The aim was to find the share of Zn replaced by Mg at which the band gap of Zn5HgSe2S4 (Cm) reached 1.203 eV, within 0.040 eV. Calculations with PW91 in SIESTA were used to answer this. Structural relaxation had been done earlier with r2SCAN, and those structures were used as input. Calculations could be carried out only at 0, 20, 60, 80 and 100 %.

A first calculation was made at 100 %. The result was 1.805 eV. A value that was too high came from the first run, which had used the setting at the end of the range. The search therefore continued with 60 % on the only side left, and this run gave 1.501 eV.

A straight line through the last two runs reached the target at about 21 %. The nearest setting available was 20 %, which gave 1.211 eV. This met the tolerance, and no further runs were needed. In total, three runs were made.